We look for an ionisation energy of 3.700 eV, within 0.100 eV, among 12 films that contain strontium. Each candidate is calculated in turn with PBE in Quantum ESPRESSO. Here are the band gaps of all candidates, taken from earlier calculations.

| candidate | crystal structure | film | band gap (eV) |
|---|---|---|---|
| BaSrZr2O6(100) | I-42m | 11.8 Å | 3.541 |
| SrS(001) | – | 12 Å, Sr at the surface | 2.563 |
| SrH2(111) | fluorite | 6.8 Å | 2.189 |
| Sr2IBrCl2(11-20) | R3m | 4.8 Å | 4.090 |
| SrAgSeF(100) | P4/nmm | 8.4 Å | 0.778 |
| Sr2HfTiO6(100) | I4/m | 5.7 Å | 3.516 |
| Sr2TiSnO6(100) | I4/m | 5.7 Å | 2.891 |
| Sr2ZrHfO6(100) | I4/m | 8.7 Å | 3.603 |
| SrTiNi2Sb2(11-20) | R3m | 8.6 Å | 0.171 |
| SrMgCdP2(0001) | – | 15 Å, Mg at the surface | 1.090 |
| Sr3H4Br2(111) | – | 10 Å, Br at the surface | 2.078 |
| SrCaTi2O6(100) | I-42m | 8.2 Å | 2.431 |

For films that contain strontium, earlier results suggest that band gap and ionisation energy rise together: a larger band gap usually means a higher ionisation energy. This is how the candidates are chosen. The first candidate is SrMgCdP2(0001), with an ionisation energy of 3.829 eV. That is above the target, so the next candidate has a smaller band gap: SrAgSeF(100), at 0.778 eV. It gives 3.718 eV. So this crystal meets the target 3.700 eV, and no further candidates need to be checked.